Finding the share of Cd replaced by Zn that gives CdSe (zinc blende) a chosen mean nearest-neighbour distance

For CdSe (zinc blende), we search for the share of Cd replaced by Zn that brings the mean nearest-neighbour distance to 2.64 Å, allowing a deviation of 0.01 Å. All runs use PBE+D3(BJ) in SIESTA. Only the following settings are available for runs: 0, 25, 50, 75 and 100 %.

At 100 %, the starting point, the result is 2.45 Å.
An initial calculation at the limit of the range gave a value below the target. Only settings in one direction are therefore left, and 50 % follows with 2.50 Å.
The last step went the right way but not far enough, so we go further, to 0 %. This gives 2.64 Å.
This result is close enough to the target of 2.64 Å, and we stop here after three runs.